### Finding the biaxial strain in the (001) plane that gives Mg2TiSn3O10 (Cm) its target density

At which biaxial strain in the (001) plane does the density of Mg2TiSn3O10 (Cm) hit 4.74 g/cm³, within 0.01 g/cm³? We find out by running MACE-MPA-0 calculations in MACE 0.3.16. The settings available for runs are 0, +0.75, +1.5 and +2.25 %, and only those.

Our first run is at +0.75 %. It comes out at 4.84 g/cm³. So far the result is too high. We know that stretching a crystal usually lowers its density, so that points to +1.5 % as the next setting. It gives 4.79 g/cm³. From the last two runs, a linear estimate lands at about +2.25 %. The closest setting we can use is +2.25 %. Result: 4.74 g/cm³. That result is within the tolerance, which wraps up the search after three runs.